For TlCdAg2 (Pmm2), which strain along [100] under uniaxial stress gives a volume per atom of 21.13 Å³ within 0.01 Å³? Calculations with PBE in VASP decide. Runs can be made only at -3, -2, -1 and 0 %.

The first run is at -1 % and gives 21.33 Å³. The value so far is too high. Since stretching a crystal usually gives it more volume, the next setting is -2 %, on the side this indicates. It gives 21.23 Å³.

The linear estimate is about -3.0 %, and the nearest setting available is -3 %. It gives 21.13 Å³. This is close enough to the target, and the search ends here after three runs.